# Finding the share of S replaced by Se that gives NaInS2 (R-3m) the wanted lattice parameter a

Here the target is a lattice parameter a of 6.658 Å for NaInS2 (R-3m), within 0.010 Å, and the quantity we vary is the share of S replaced by Se. Calculations are done with PBEsol in VASP 6.6.1. Keep in mind that calculations are available only at 0, 25, 75 and 100 %, so the answer has to be one of these settings.

Starting at 0 %, we find 6.580 Å. A value that is too low at an extreme setting leaves only one direction open. Accordingly, 25 % was examined next, and it gave 6.657 Å. This meets the target of 6.658 Å within the tolerance, so no further runs are needed.